Calculations with MACE-MPA-0 in MACE were used to determine at which share of Ti replaced by Ta the volume per atom of Ti3NbO8 (C2/m) came to 11.51 Å³, within 0.05 Å³. Runs were possible at 0, 33.3, 66.7 and 100 % and at no intermediate or further settings.

Starting at 66.7 %, the first result was 11.82 Å³. The value lay above the target, but one run did not indicate the direction of change. A second run at 0 % gave 11.16 Å³. A straight line through the last two runs reached the target at about 35 %. The nearest available setting was 33.3 %, which gave 11.48 Å³. This was within the tolerance, and the search ended there.